## Finding the biaxial strain in the (111) plane that gives Cu2AgSn (Heusler) a set density

Task: find the biaxial strain in the (111) plane at which the density of Cu2AgSn (Heusler) reaches 8.865 g/cm³ within 0.030 g/cm³, using PBE calculations in GPAW 26.7.0. The available settings are 0, +1.5, +3 and +4.5 %, and no others.

At 0 %: 9.030 g/cm³.

Value too high. Since stretching a crystal usually lowers its density, next: +1.5 %, giving 8.860 g/cm³. The target of 8.865 g/cm³ is met within the tolerance, and the search stops here.